The goal is an elastic constant C12 of 100.8 GPa, with a tolerance of 2.0 GPa. We go through 9 crystals with the Heusler structure that contain copper one at a time and calculate the elastic constant C12 with MACE-MPA-0 in MACE. The following table lists the mean nearest-neighbour distance for each candidate, taken from earlier calculations.

| candidate | mean nearest-neighbour distance (Å) |
|---|---|
| ZrCu2Hg | 2.780 |
| TiTaCu2 | 2.667 |
| Al2CoCu | 2.508 |
| MnInCu2 | 2.700 |
| Zn2CuAu | 2.675 |
| Li2CuSb | 2.750 |
| ZrCu2Ag | 2.754 |
| ZrCu2Au | 2.738 |
| AlCu2Ru | 2.566 |

Among crystals with the Heusler structure that contain copper, a larger mean nearest-neighbour distance mostly goes with a lower elastic constant C12, according to earlier results. The search uses this to choose among the candidates.

The search begins with Zn2CuAu. Its elastic constant C12 comes out at 116.0 GPa.

To bring the result down toward the target, we choose a larger mean nearest-neighbour distance: MnInCu2 with 2.700 Å, giving 101.8 GPa.

This meets the target of 100.8 GPa, and the search stops after two runs.